### Adjustment of pressure to reach a target lattice parameter a in Mg2IBr3 (P3m1)

Calculations with PBE+D3(BJ) in VASP are used to find the pressure at which the lattice parameter a of Mg2IBr3 (P3m1) comes to 3.8692 Å, to within 0.0050 Å. Calculations are available only at 0, 1, 2 and 3 GPa.

A first calculation at 0 GPa yields 3.9028 Å.
So far the result is too high. It is known that pressure usually shortens the lattice parameters. The search therefore moves to 1 GPa, and the result there is 3.8675 Å.
This lies within the tolerance, and no further runs are required.